# Finding the biaxial strain in the (0001) plane that gives K5AgSe3 (P-62m) a target mean nearest-neighbour distance

We want the mean nearest-neighbour distance of K5AgSe3 (P-62m) to come to 2.9657 Å, give or take 0.0020 Å, and we look for the biaxial strain in the (0001) plane that does this. Each run is a PBE+D3(BJ) calculation in CP2K 2026.2. Keep in mind that runs are possible only at -1.5, -0.75, 0, +0.75 and +1.5 %.

Our first calculation is at +1.5 %. It gives 3.0013 Å. So far the result is too high. We know that stretching a crystal usually moves its atoms apart, and this tells us which side to move to. The next setting is +0.75 %, and it gives 2.9909 Å. A straight line through the last two runs reaches the target at about -1.07 %. The nearest setting available is -0.75 %, and it gives 2.9697 Å. Right direction, not yet far enough. Going on to -1.5 % gives 2.9589 Å. No available setting meets the target. The neighbouring settings -1.5 % and -0.75 % bracket 2.9657 Å, yet neither result is within the tolerance. We keep -0.75 % as the closest, with 2.9697 Å, and note that a straight line between the two results crosses 2.9657 Å at about -1.03 %.

Here are the runs from this section once more, in the order in which they were done.

```
strain (%),mean nearest-neighbour distance (Å)
1.5,3.0013
0.75,2.9909
-0.75,2.9697
-1.5,2.9589
```